Here the task is to find which pressure gives Ta5W2C7 (R-3m) a lattice parameter c of 53.3139 Å, within 0.0300 Å, and PET-OMAD-S calculations in UPET 0.3.1 do the work. Now, runs can be done at 0, 2.5, 5 and 10 GPa, but not at any other setting.

The first run is at 2.5 GPa, and it comes out at 53.1923 Å.

The value so far is too low, and since pressure usually shortens the lattice parameters, the next setting to try is 0 GPa, which gives 53.3246 Å.

So we have hit the target of 53.3139 Å within the tolerance, and it took two runs in total.